# A crystal with a chosen maximum zone-centre phonon frequency without LO shift, picked from crystals of space group Pmn2_1 that contain oxygen

Target: a maximum zone-centre phonon frequency without LO shift of 947.38 cm⁻¹, within 50.00 cm⁻¹. Candidates: 11 crystals of space group Pmn2_1 that contain oxygen. Each is calculated in turn with PET-OMAD-S in UPET. The mean nearest-neighbour distance of each candidate is known from earlier calculations. The table lists them.

```
candidate  mean nearest-neighbour distance (Å)
MgCdW2O6                                 2.017
CdSO4                                    1.613
TiWO5                                    1.810
AlHO2                                    1.360
InHO2                                    1.432
GaHO2                                    1.380
MgHf2CdO6                                2.081
MgCdGe2O6                                1.952
WSnO5                                    1.886
Li3SbO4                                  1.919
Li3BiO4                                  1.964
```

For crystals of space group Pmn2_1 that contain oxygen, earlier results indicate that the maximum zone-centre phonon frequency without LO shift is mostly lower where the mean nearest-neighbour distance is larger. The search uses this to decide which candidate to try.

The search starts with CdSO4. The result is 1107.52 cm⁻¹.

Too high. Next is a crystal with a larger mean nearest-neighbour distance, TiWO5 at 1.810 Å. Result: 975.73 cm⁻¹.

This crystal meets the target. Done.